We have 8 films with (0001) faces. We want one with a net spin moment per atom of 1.954 μB, give or take 0.060 μB. Each candidate is calculated separately with PBEsol in SIESTA 5.4.2. All structures had been relaxed in advance. That relaxation used PBE, a different method.

We already know the density of states near the Fermi level for every candidate from earlier calculations. Here they are.

| candidate | crystal structure | film | DOS within 0.2 eV of the Fermi level (states/eV per atom) |
|---|---|---|---|
| Fe2O3(0001) | R-3c | 8.9 Å | 0.833 |
| Co(0001) | hcp | 18.1 Å | 0.885 |
| FeCo2(0001) | CdI2 type | 18.5 Å | 1.200 |
| Fe2Ni2Ru(0001) | – | 8 Å, Ru at the surface | 1.107 |
| Fe3Ni2(0001) | – | 8 Å, Fe at the surface | 1.391 |
| Fe3Re(0001) | P6_3/mmc | 4.0 Å | 1.302 |
| VSi2(0001) | P6_422 | 10.6 Å | 0.637 |
| Fe2Ni2W(0001) | – | 8 Å, W at the surface | 1.163 |

The density of states near the Fermi level is a good guide here. For films with (0001) faces, earlier results show that a higher density of states near the Fermi level mostly means a larger net spin moment per atom. We choose candidates with this in mind.

1. The search starts at Fe2Ni2Ru(0001). There the net spin moment per atom is 1.795 μB.
2. The target is higher than this. We move to a crystal with a higher density of states near the Fermi level. That is Fe2Ni2W(0001), at 1.163 states/eV per atom. The result is 0.833 μB.
3. This step did not help. The result for Fe2Ni2W(0001) went the wrong way. The density of states near the Fermi level is only a rough guide. So we keep searching. Since the value falls short of the target, we pick Fe3Ni2(0001), with a higher density of states near the Fermi level of 1.391 states/eV per atom. Its result is 2.009 μB.

This crystal is the one we wanted. The search ends after three runs.